The task is to find, among 9 crystals that contain vanadium, a crystal with a Fermi velocity of 3.495 ×10⁵ m/s within 0.080 ×10⁵ m/s. We calculate one candidate after another with WC, using Elk 10.4.9. We first relax all structures with PBEsol and then carry out the calculations on them. The following table gives the mean atomic mass for each candidate, which is known before the search.

| candidate | structure | mean atomic mass (u) |
|---|---|---|
| NbVC | P3m1 | 51.95 |
| NbVCN | R3m | 42.47 |
| VMoN2 | P4/mmm | 43.73 |
| NbVCS | R3m | 46.98 |
| VAlCo2 | Heusler | 48.95 |
| VRuSi | half-Heusler | 60.03 |
| V2Ni | antifluorite | 53.53 |
| VN | rock salt | 32.47 |
| NbV | CsCl type | 71.92 |

Earlier results show a trend for crystals that contain vanadium. When their mean atomic mass is higher, their Fermi velocity is mostly lower, so I let this guide the choice.

The first candidate is V2Ni, and its Fermi velocity is 2.450 ×10⁵ m/s.

Because the result is too low, we move to a lower mean atomic mass and choose NbVCN (42.47 u). Its result is 4.670 ×10⁵ m/s.

A linear estimate from the last two results points to a mean atomic mass of about 48.32 u. VAlCo2 comes closest among those left, with 48.95 u, and gives 2.370 ×10⁵ m/s.

The last two results suggest, by a straight line, a mean atomic mass of about 45.78 u for the target. Among the candidates left, NbVCS (46.98 u) is nearest, and its result is 3.515 ×10⁵ m/s.

The search stops here, after four runs, because this crystal meets the target closely enough.